# Pressure and the density of states near the Fermi level of Hf3Pt (P6_3/mmc)

At which pressure does the density of states near the Fermi level of Hf3Pt (P6_3/mmc) reach 1.02 states/eV per atom, within 0.01 states/eV per atom? Calculations with LDA in GPAW answer this. The geometries come from an earlier relaxation with PBEsol. We can compute results at 0, 2.5, 5 and 10 GPa, and at no other setting.

A first run at 0 GPa gives 1.05 states/eV per atom. The search started from an extreme setting. That run gave a value that was too high. All remaining settings therefore lie on one side. The next choice was 5 GPa, which gave 1.00 states/eV per atom. By a linear estimate from the last two runs, the target lies near 3.0 GPa. The closest setting is 2.5 GPa. Its result is 1.02 states/eV per atom. This is close enough to the target of 1.02 states/eV per atom. The search stops here.